### Finding the pressure that gives Li2O (P-3m1) the wanted shortest interatomic distance

We're searching for the pressure that gives Li2O (P-3m1) a shortest interatomic distance of 1.826 Å, plus or minus 0.010 Å, by running r2SCAN+rVV10 in the unnamed code at several settings. We can only run the calculation at a fixed set of settings, namely 0, 3, 7, 15, 30, 50, 75 and 100 GPa.

Our first setting is 100 GPa, and it gives 1.701 Å. The value so far is too low. We know that pressure usually brings the atoms closer together, so the next setting should lie on the side that corrects this. That points to 50 GPa, which gives 1.758 Å. A straight line through the last two results hits the target at roughly −9.6 GPa. The nearest setting to that is 0 GPa, which gives 1.896 Å. Using a straight line through the two latest runs, we'd expect the target at about 25.4 GPa. We run the nearest setting, 30 GPa, and get 1.793 Å. If we draw a straight line through the last two runs, it reaches the target at about 20.4 GPa. The nearest setting we can use is 15 GPa, and that gives 1.831 Å. That meets the target of 1.826 Å within the tolerance. The search took five runs in total.